## Tuning the uniaxial stress of ScTe (NiAs type) through the strain along [0001] under uniaxial stress

Calculations with r2SCAN in the unnamed code are used to find the strain along [0001] under uniaxial stress at which the uniaxial stress of ScTe (NiAs type) comes to 1.22 GPa, within 0.10 GPa. The available runs cover -2.4, -1.2, +1.2 and +2.4 % and nothing in between.

We start at -2.4 % and obtain -1.37 GPa. So far the result is too low, and more stretching needs more tensile stress. That points the search toward -1.2 %, where the value becomes -0.65 GPa. Treating the change between the last two runs as linear, we expect the target near +1.9 %. The run at +2.4 %, the nearest available, gives 1.27 GPa. With the target reached within the tolerance, no further runs are needed. In total the search took three runs.